Tuning the ionisation energy of GeO (P4/nmm) by number of layers

At which number of layers does the ionisation energy of GeO (P4/nmm) come to 5.288 eV, within 0.020 eV? Calculations with HSE06@PBE, run in GPAW, are used to settle this. These calculations start from structures relaxed in a preceding step with r2SCAN+rVV10. No runs can be made between the listed settings, which are 1, 2, 3 and 5 layers.

A first calculation at 1 layer yields 6.346 eV. With the starting setting at the edge of what is available and its result above the target, the search can only proceed in one direction. It moves to 2 layers, where the calculation returns 5.470 eV.

Since the last change helped but fell short, the setting is pushed further to 3 layers. The result there is 5.329 eV. The value approached the target but did not reach it, so the next run is made further along, at 5 layers, giving 5.279 eV. The value is close enough to the target, and the workflow ends the search at this point.